## Tuning the minimum direct gap of Mg3Al2N4 (C2/c) by strain along [001] under uniaxial stress

This section determines the strain along [001] under uniaxial stress at which the minimum direct gap of Mg3Al2N4 (C2/c) reaches 2.75 eV, within 0.01 eV, using PBE calculations in VASP. Runs can be carried out at -3, -1.5, 0, +1.5 and +3 %, and at no other setting.

The search begins at −3 %, where the result is 2.78 eV.
The value from the first run, made at the end of the available range, is too high. The search accordingly moves to the settings that remain on one side, beginning with 0 %, which gives 2.68 eV.
By a linear estimate through the last two points, the target lies at about −2.1 %. The next run therefore uses −1.5 % and gives 2.74 eV.
The target of 2.75 eV is thereby met within the tolerance, and the search ends after three runs.